## BaF2 (fluorite): pressure required for a target band gap

We seek the pressure at which the band gap of BaF2 (fluorite) reaches 7.369 eV within 0.030 eV, using calculations with PBEsol in Elk. Computations were restricted to 0, 4, 8 and 12 GPa.

The first run, at 8 GPa, gives 7.241 eV. The value is too low. Since a single run gives no direction, a second run follows at 0 GPa, giving 6.836 eV. From a straight line through the last two results, the target lies at about 10.5 GPa. We run at 12 GPa, the nearest setting available, and obtain 7.384 eV. This is within tolerance of the target, and the search ends.

For reference, the complete sequence of runs is tabulated below.

| pressure (GPa) | band gap (eV) |
|---|---|
| 8 | 7.241 |
| 0 | 6.836 |
| 12 | 7.384 |